Calculations with PBE in VASP, one candidate at a time, should find which of 11 crystals of space group P4/mmm has a formation energy of -1.2847 eV/atom within 0.1000 eV/atom.

The table below lists the mean atomic mass of each candidate, which is already known:

```
candidate   mean atomic mass (u)
La2CdGeO6                  55.89
LiHf2AlO6                  48.69
Nb2CoRu                    86.45
Ba2ZrMnO6                  51.68
Rb2CuBiCl6                 65.62
NaSnHBr2                   60.50
ScNbPb2O6                  64.83
BaPd2P2                    82.42
Ga6AgPd                    79.08
Ba2VSbO6                   54.34
Ba3Zr2SnO9                 57.14
```

Earlier results for crystals of space group P4/mmm guide the search. In these crystals, the formation energy is mostly higher when the mean atomic mass is higher.

For Ba2ZrMnO6, the first candidate, the calculated formation energy is -2.7245 eV/atom. Too low, so we pick a crystal with a higher mean atomic mass, namely ScNbPb2O6 at 64.83 u. It yields -2.2766 eV/atom. A higher mean atomic mass should raise the value, so we try Ga6AgPd (79.08 u) and find -0.0928 eV/atom. The result lies above the target. We therefore turn to Rb2CuBiCl6, whose mean atomic mass of 65.62 u is lower, and obtain -1.2353 eV/atom. With this result, the search has found the crystal it needs.